**Selecting among films with (11-20) faces by surface energy**

Calculations with SevenNet-0 in SevenNet 0.13.0 are run on one candidate at a time to find which of 8 films with (11-20) faces has a surface energy of 0.211 J/m², within 0.050 J/m². The following table lists the candidates together with their mean nearest-neighbour distance, which earlier calculations had already provided.

```
candidate	crystal structure	film	mean nearest-neighbour distance (Å)
MoN(11-20)	WC type	4.3 Å	2.0752
GaInSbP(11-20)	P3m1	8.5 Å	2.5278
Al5Ag2(11-20)	R-3m	4.3 Å	2.6625
ScGaO3(11-20)	R3c	10.5 Å	1.9303
CaClF(11-20)	P6_3/mmc	3.9 Å	2.4066
AlGa2AsP2(11-20)	P3m1	5.9 Å	2.3608
TiNbN2(11-20)	P-6m2	5.8 Å	2.0309
LiTaO3(11-20)	R3c	7.7 Å	1.9100
```

Among films with (11-20) faces, earlier results indicate that a larger mean nearest-neighbour distance mostly goes with a lower surface energy, so the search was steered by the mean nearest-neighbour distance of each candidate.

For AlGa2AsP2(11-20), the first crystal tried, the result is 0.698 J/m². The result is too high. A crystal with a larger mean nearest-neighbour distance is chosen next, namely GaInSbP(11-20), with 2.5278 Å, and the calculation gives 0.242 J/m². This crystal is the one that was looked for, and the search stopped here.